The question is which of 16 films with (001) faces has an electron affinity of 1.68 eV, within 0.20 eV. The electron affinity is calculated with HSE06 in VASP 6.6.1, one candidate at a time. The calculations start from structures relaxed earlier with r2SCAN.

Earlier calculations supply the band gap of the candidates, which the table below collects.

| candidate | crystal structure | film | band gap (eV) |
|---|---|---|---|
| GeO2(001) | P4_12_12 | 10.8 Å | 3.9 |
| Cu2S(001) | P4_32_12 | 13.0 Å | 2.1 |
| MgH2(001) | rutile | 18.0 Å | 4.5 |
| ZrO2(001) | P4_2/mnm | 8.1 Å | 4.6 |
| TaVO5(001) | P2_1/m | 12.4 Å | 1.9 |
| Y2HfO5(001) | Cmcm | 16.1 Å | 4.2 |
| BaCeO3(001) | Pnma | 12.4 Å | 4.0 |
| SiSn(001) | Pmma | 18.3 Å, H-capped | 0.7 |
| CaC2(001) | I4/mmm | 6.3 Å | 3.6 |
| GaInS3(001) | C2/m | 14.0 Å | 0.8 |
| PbSe(001) | rock salt | 15.6 Å | 1.2 |
| YWN3(001) | C2/c | 8.7 Å | 2.6 |
| TiO2(001) | C2/m | 12.5 Å | 4.0 |
| TaInO4(001) | P2/c | 10.3 Å | 4.4 |
| NaI(001) | rock salt | 12.8 Å | 4.8 |
| NaIO4(001) | I4_1/a | 11.7 Å | 4.0 |

Since earlier results for films with (001) faces mostly pair a larger band gap with a smaller electron affinity, the search is steered accordingly.

1. For TaInO4(001), the first candidate, the electron affinity comes out as 3.45 eV.
2. Since the result is too high, ZrO2(001) is taken next, with its larger band gap of 4.6 eV. It gives 1.58 eV.

The result meets the target of 1.68 eV within the tolerance, so this is the crystal sought.